I wanted to find the strain along [0001] under uniaxial stress at which the volume per atom of GaInAsN (R3m) reaches 20.25 Å³, within 0.02 Å³, using PBE calculations in SIESTA. The available settings are limited to -2, -1, 0, +1 and +2 %, and I have no runs at any other value.

At +2 %, the first result was 20.36 Å³.
At this point the result is too high. I know that stretching a crystal usually gives it more volume, so the next setting to try is +1 %. It gave 20.25 Å³.
The result lies within the tolerance of the target, so no further runs are needed.